Among 12 films with (11-20) faces, which one has an electron affinity equal to 2.79 eV, to within 0.07 eV? We answer this by calculating the electron affinity of candidates in turn, using r2SCAN in VASP. All geometries were taken from earlier relaxations with PBEsol.

Earlier calculations have provided the band gap for every candidate. These are collected in the following table.

| candidate | crystal structure | film | band gap (eV) |
|---|---|---|---|
| AlBAs2(11-20) | R3m | 7.4 Å | 0.93 |
| Al5Ga3In2N10(11-20) | – | 8 Å, In at the surface | 1.72 |
| SrCuSb(11-20) | P6_3/mmc | 4.5 Å | 1.33 |
| Pb2TeS(11-20) | R-3m | 8.7 Å | 1.37 |
| MgSiN2(11-20) | P3m1 | 7.7 Å | 2.12 |
| GaInAsP(11-20) | R3m | 8.1 Å | 1.47 |
| AlInAsP(11-20) | R3m | 10.2 Å | 1.18 |
| SnPbTeS(11-20) | R3m | 8.6 Å | 1.05 |
| TaSi3C4(11-20) | P3m1 | 6.3 Å | 0.62 |
| La2ScAlO6(11-20) | R-3 | 8.3 Å | 4.07 |
| Si3Ge2Sn(11-20) | P3m1 | 4.0 Å, H-capped | 2.33 |
| Al4GaSb4P(11-20) | R3m | 8.5 Å | 0.97 |

For films with (11-20) faces, earlier results indicate that the electron affinity is mostly smaller where the band gap is larger. We let this steer the search.

The search opens with GaInAsP(11-20), which gives 3.87 eV. To bring the value down, we move to Si3Ge2Sn(11-20), whose band gap of 2.33 eV is larger. Its result is 2.82 eV. So this is the crystal we were seeking, and no further candidates need be examined.